Finding the pressure that gives Ba2ZrTiO6 (Fm-3m) a set band gap

For Ba2ZrTiO6 (Fm-3m), we search for the pressure that brings the band gap to 3.05 eV. A result within 0.02 eV counts as a match. The method is SCAN, and the program is GPAW. The crystal structures were relaxed with PBE before these calculations. The runs are limited to 0, 5, 10, 15 and 20 GPa.

We start at 0 GPa. The result is 2.73 eV. The search started at one end of the range, and the result was too low. That leaves only the settings on one side. I chose 10 GPa for the next run. The result was 2.91 eV. A straight line through the last two runs reaches the target at about 17.8 GPa. The nearest setting we can use is 20 GPa. It gives 3.05 eV. So the target of 3.05 eV is met within the tolerance. It took three runs.